Which isotropic strain brings the volume per atom of HfO2 (P2_1/c) to 11.39 Å³, give or take 0.06 Å³? The calculations below, done with r2SCAN in the unnamed plane-wave code, settle it. The available runs are at -2.89, -0.52, 0 and +0.84 %, and computing at any other setting was not possible.

Starting at 0 %, the result is 11.53 Å³.

Given that a stretched lattice has more volume per atom and that the result is too high, -0.52 % is next. That run returned 11.35 Å³.

That is within tolerance of the target, so the search stops here.

Exactly 11.39 Å³ would fall at about -0.404 %, interpolated between the runs.